Among 12 crystals of space group Pmn2_1, one with a density of 4.87 g/cm³, within 0.20 g/cm³, was sought. The density was calculated for one candidate at a time with VASP 6.6.1 at the r2SCAN level. Known values of the mean atomic mass for the candidates are listed as follows.

```json
[
  {"candidate": "HfNiGe2", "mean atomic mass (u)": 95.6},
  {"candidate": "CoAsS", "mean atomic mass (u)": 55.3},
  {"candidate": "MnCu2SiS4", "mean atomic mass (u)": 42.3},
  {"candidate": "ZrTiSi2", "mean atomic mass (u)": 48.8},
  {"candidate": "B2PN", "mean atomic mass (u)": 16.7},
  {"candidate": "NbNCl", "mean atomic mass (u)": 47.5},
  {"candidate": "GaInP2", "mean atomic mass (u)": 61.6},
  {"candidate": "InPd2P", "mean atomic mass (u)": 89.7},
  {"candidate": "InCuAgSn", "mean atomic mass (u)": 101.2},
  {"candidate": "GaInAsP", "mean atomic mass (u)": 72.6},
  {"candidate": "CdSnO2", "mean atomic mass (u)": 65.8},
  {"candidate": "TiNbS4", "mean atomic mass (u)": 44.8}
]
```

Since, for crystals of space group Pmn2_1, a higher mean atomic mass has mostly been accompanied by a higher density in earlier results, candidates are chosen with this in view.

The calculations began with InCuAgSn, whose density came out as 8.20 g/cm³. The value exceeds the target. Accordingly, CdSnO2, whose mean atomic mass is lower at 65.8 u, was calculated next and yielded 6.84 g/cm³. A result above the target was obtained, so TiNbS4 was selected, having a lower mean atomic mass of 44.8 u. The calculation gave 3.82 g/cm³. A linear estimate from the last two results placed the target at a mean atomic mass of about 52.1 u. The nearest candidate left was CoAsS (55.3 u), which gave 6.26 g/cm³. Drawing a straight line through the previous two results pointed to a mean atomic mass of about 49.3 u. Among those left, ZrTiSi2 (48.8 u) was closest. Its result was 5.00 g/cm³. This crystal meets the tolerance and is recorded as the result of the search, which required five runs.